For 13 films with (11-20) faces, the electron affinity is computed candidate by candidate with PBE in SIESTA until one reaches 0.88 eV within 0.04 eV.

For each candidate, the band gap is available from earlier calculations and is given in the table below.

| candidate | crystal structure | film | band gap (eV) |
|---|---|---|---|
| ZnHg2SeS2(11-20) | P3m1 | 6.2 Å | 1.513 |
| Ga2SiTe(11-20) | P3m1 | 8.3 Å | 0.977 |
| AlGaSbP(11-20) | R3m | 4.1 Å | 1.703 |
| In3AsPN(11-20) | P3m1 | 8.1 Å | 0.604 |
| Ga4InSb5(11-20) | R3m | 8.9 Å | 0.650 |
| Mg2Sn2TeSeC2(11-20) | – | 8 Å, Se at the surface | 0.157 |
| AlBSbAs(11-20) | R3m | 7.8 Å | 0.696 |
| Ga3AsPN(11-20) | P3m1 | 5.6 Å | 0.785 |
| LiCuS(11-20) | P6_3/mmc | 9.7 Å | 2.173 |
| AlB2SbP2(11-20) | P3m1 | 3.6 Å | 1.275 |
| LaYO3(11-20) | P3m1 | 3.8 Å | 3.344 |
| MgSiO3(11-20) | R-3 | 7.2 Å | 3.322 |
| Y2Se2S(11-20) | P-6m2 | 6.6 Å | 0.226 |

Candidates are ordered using a trend found earlier for films with (11-20) faces, in which a larger band gap mostly goes with a smaller electron affinity.

The search starts with AlB2SbP2(11-20): 3.90 eV.

This is above the target, so the next candidate has a larger band gap: MgSiO3(11-20), with a band gap of 3.322 eV. It gives 3.17 eV.

The next candidate, LaYO3(11-20), has a larger band gap of 3.344 eV, chosen because the last result was too high. Its result is 0.86 eV.

This crystal is therefore identified as the one sought, and no further candidates are examined.